A survey of crystals with the rock-salt structure for a chosen minimum direct gap

Which of 8 crystals with the rock-salt structure has a minimum direct gap of 4.32 eV, within 0.10 eV? The minimum direct gap is determined for one candidate at a time with PySCF using WC. The geometries entering these calculations stem from an earlier relaxation with PBEsol. Each candidate's mean atomic mass, known from the outset, is collected in the table that follows.

```json
[
  {"candidate": "RbF", "mean atomic mass (u)": 52.2},
  {"candidate": "PbTe", "mean atomic mass (u)": 167.4},
  {"candidate": "BaSe", "mean atomic mass (u)": 108.2},
  {"candidate": "ZnO", "mean atomic mass (u)": 40.7},
  {"candidate": "MgS", "mean atomic mass (u)": 28.2},
  {"candidate": "LiF", "mean atomic mass (u)": 13.0},
  {"candidate": "AlN", "mean atomic mass (u)": 20.5},
  {"candidate": "KBr", "mean atomic mass (u)": 59.5}
]
```

Since earlier results for crystals with the rock-salt structure show that those with a higher mean atomic mass mostly have a smaller minimum direct gap, the mean atomic mass of each candidate offered a guide to where its minimum direct gap would lie.

The search starts with RbF, for which the calculation gives 5.81 eV. Because the last value is too high, KBr is chosen next for its higher mean atomic mass of 59.5 u, yielding 4.33 eV. This value matches the target of 4.32 eV within the tolerance, so this crystal is the one sought.